## Searching sheets that contain indium for a given band gap

The question addressed here is which of 15 sheets that contain indium reaches a band gap of 1.07 eV, allowing a deviation of 0.10 eV. Candidates were calculated singly with LDA in CP2K 2026.2.

For each candidate, the mean nearest-neighbour distance has already been calculated. These values are collected below.

| candidate | form | mean nearest-neighbour distance (Å) |
|---|---|---|
| InBiSe3 | single layer | 2.74 |
| InCl3 | single layer | 2.51 |
| InGeBiTe4 | single layer | 2.94 |
| GaInSe2 | parallel, Se over Se | 2.53 |
| In2Sb2Te3Se3 | single layer | 2.78 |
| InSbTe2Se | 3 layers | 2.89 |
| InSb | single layer | 2.94 |
| GaIn3Se4 | single layer | 2.55 |
| In2SeS | parallel, S over In | 2.56 |
| In2TeSeS | single layer | 2.69 |
| In2Se3 | single layer | 2.68 |
| YInCl2 | parallel, Cl over Cl | 2.70 |
| In3Te4 | single layer | 2.90 |
| InBr3 | single layer | 2.67 |
| GaIn3Te4 | single layer | 2.70 |

Within sheets that contain indium, the mean nearest-neighbour distance and the band gap have mostly moved in opposite directions in earlier results, those with a larger mean nearest-neighbour distance having a smaller band gap. The next candidate is chosen accordingly. The search begins with InSbTe2Se, which gives 0.00 eV. As the result falls short of the target, the search moves to a smaller mean nearest-neighbour distance. The next candidate, InBiSe3 (2.74 Å), yields 0.44 eV. Linear estimate from the last two results: a mean nearest-neighbour distance of about 2.53 Å. The closest remaining candidate is GaInSe2, at 2.53 Å. It gives 1.22 eV. Linear estimate from the last two points: target at a mean nearest-neighbour distance of about 2.57 Å. Closest remaining candidate: In2SeS, at 2.56 Å. Result: 1.11 eV. This crystal meets the target within the tolerance and is the one sought.